# Locating a required Young's modulus among crystals of four elements

This search aims to identify, among 14 crystals of four elements, one whose Young's modulus equals 171.9 GPa within 10.0 GPa. The Young's modulus of each candidate is computed individually with SevenNet-l3i5 in SevenNet 0.13.0. The following table gives, for each candidate, the formation energy taken from earlier calculations.

```
candidate           formation energy (eV/atom)
Sr3ZrTi2O9 (P-3m1)                     -3.1555
Al2Ga2InP5 (Imm2)                      -0.4662
LaY2H6F3 (R-3m)                        -1.6933
Mg2ZnCdO4 (R3m)                        -1.9005
BaCoCuAs2 (I-4m2)                      -0.5323
Ba3TiNb2O9 (P-3m1)                     -2.8764
Ba2TiRuO6 (P4/mmm)                     -2.4028
ZrNbCN (P3m1)                          -1.0507
GaCuHg2S4 (Aem2)                       -0.3489
HfSnPb2O6 (R3m)                        -1.9844
Na3Ga2In3N6 (P-6)                       0.1492
NaYSi2O6 (P4/mmm)                      -2.6706
Y6AlGaC2 (Fm-3m)                       -0.4875
Na2TaNbO6 (Pm)                         -2.5182
```

The choice of the next candidate is guided by earlier results for crystals of four elements, in which a higher formation energy is mostly accompanied by a lower Young's modulus. The first calculation concerns BaCoCuAs2. Its Young's modulus comes out at 48.6 GPa. Since the value falls short of the target, the next candidate should have a lower formation energy. The calculation for HfSnPb2O6, whose formation energy is -1.9844 eV/atom, gives 162.5 GPa. The crystal thus meets the target of 171.9 GPa, and the search concludes.